# Finding a crystal with a wanted maximum zone-centre phonon frequency without LO shift among crystals of three elements

Which of 11 crystals of three elements has a maximum zone-centre phonon frequency without LO shift of 615.17 cm⁻¹, within 20.00 cm⁻¹? We calculate the maximum zone-centre phonon frequency without LO shift for one candidate at a time with PET-OMAD-S in UPET 0.3.1.

As a guide, here is the known mean atomic mass of every candidate.

| candidate | mean atomic mass (u) |
|---|---|
| GaIr2Bi (P-6m2) | 165.8 |
| Mg2BrCl3 (P-6m2) | 39.1 |
| AlCuAg (half-Heusler) | 66.1 |
| MgPb3S4 (R-3m) | 96.8 |
| LaScSn (I4/mmm) | 100.9 |
| GaIn2N3 (I-4m2) | 56.9 |
| Ti2ZnN2 (P4mm) | 37.8 |
| Be2CdS3 (I-4m2) | 37.8 |
| Mo2Si5C7 (R3m) | 29.7 |
| In2Pt8Sb (P4/mmm) | 173.8 |
| Sc7AlN8 (Cmmm) | 28.4 |

Among crystals of three elements, those with a higher mean atomic mass mostly have a lower maximum zone-centre phonon frequency without LO shift, according to earlier results. The search follows this. We start with GaIr2Bi, which gives 174.89 cm⁻¹. Since the value is too low, the next candidate has a lower mean atomic mass. That is GaIn2N3, with 56.9 u. Its result is 599.63 cm⁻¹. This is the crystal we looked for.